A target density: choosing among crystals that contain phosphorus

The task: among 12 crystals that contain phosphorus, find one with a density of 4.5 g/cm³, within 0.1 g/cm³. Each candidate takes a GFN1-xTB calculation in tblite, run one after another.

For guidance we use the mean atomic mass, which is known for all candidates:

| candidate | structure | mean atomic mass (u) |
|---|---|---|
| Al4Ga2As5P | P3m1 | 54.4 |
| Al10SbAsP8 | Pm | 35.7 |
| Ga5SbAs4P2 | R3 | 69.3 |
| Al4As3P | Amm2 | 45.5 |
| Al5GaAs5P | Pmm2 | 50.9 |
| In5As4P | I-4m2 | 90.5 |
| Al5InP6 | Cm | 36.3 |
| In3AsP2 | Pm | 80.2 |
| GaInAsP | Pmm2 | 72.6 |
| In4SbAsP2 | R3m | 89.7 |
| B7SbP8 | Pmm2 | 27.8 |
| Al2Ga5As6P | R3m | 63.1 |

Earlier results for crystals that contain phosphorus show that those with a higher mean atomic mass mostly have a higher density. We use this to guide the choice.

We start with Al4Ga2As5P. Its density comes out as 4.1 g/cm³. That is too low, so the next crystal should have a higher mean atomic mass: Al2Ga5As6P, with 63.1 u. It gives 4.5 g/cm³. That matches 4.5 g/cm³ closely enough, and we have found our crystal.